### Volume per atom across crystals that contain cadmium: a screening study

Which of the 11 crystals that contain cadmium reaches a volume per atom of 16.8 Å³, within 0.8 Å³? To answer this, PBE calculations in VASP are run for one candidate at a time. Already known for all candidates, the mean atomic mass is listed below.

| candidate | structure | mean atomic mass (u) |
|---|---|---|
| Cd3Se2S | P6_3mc | 88 |
| Be3CdS2 | P4/mmm | 34 |
| Be3CdS4 | Pmn2_1 | 33 |
| BaCd3Se4 | Fmmm | 99 |
| MgCd3S4 | P-43m | 61 |
| Sr2CdP3 | P6/mmm | 63 |
| CdH2 | Cmmm | 38 |
| ZnCdSe4S2 | P6/mmm | 70 |
| MgCd | Pmma | 68 |
| Zr3CdC | Pm-3m | 80 |
| Cd3SeS2 | P-4m2 | 80 |

Earlier results for crystals that contain cadmium show that those with a higher mean atomic mass mostly have a larger volume per atom, and this guides the choice. The search opens with BaCd3Se4, which gives 44.3 Å³. Too high. Next comes Be3CdS2, whose mean atomic mass is lower, at 34 u, and its result is 17.8 Å³. The value lies above the target, so the search turns to a lower mean atomic mass and takes Be3CdS4, at 33 u. This gives 16.9 Å³. With this result, the crystal sought has been found.